### Finding the biaxial strain in the (10-10) plane that gives GeSn2Se3 (P-3m1) a chosen strain normal to the plane

We want to know at which biaxial strain in the (10-10) plane the strain normal to the plane of GeSn2Se3 (P-3m1) reaches 3.7 %, within 0.4 %. We answer this with PET-OMAD-S calculations in UPET. Runs are available at -3, -1.5, +1.5 and +3 % and at no other settings.

A first calculation at -1.5 % returns 1.8 %.

The value obtained so far is too low. Since a crystal that is stretched in a plane usually gets thinner across it, the next run uses -3 %, which gives 3.6 %.

The result is close enough to the target of 3.7 %, and no further runs are needed.